At which biaxial strain in the (001) plane does YTaO4 (P2_1) have a minimum direct gap of 3.698 eV, within 0.020 eV? Calculations with r2SCAN in VASP provide the answer. The crystal structures used here had been relaxed beforehand with PBEsol. Runs exist for -2, -1, 0, +1 and +2 % and for no other settings, so the question has to be answered on this grid.

We start at 0 % and obtain 3.779 eV.

This value lies above the target. One run alone does not tell us in which direction to go, so we try -1 % next and obtain 3.877 eV.

A linear estimate based on the last two runs places the target at roughly +0.8 %. At +1 %, the closest setting we can use, the result is 3.689 eV.

This agrees with the target within the tolerance, which concludes the search.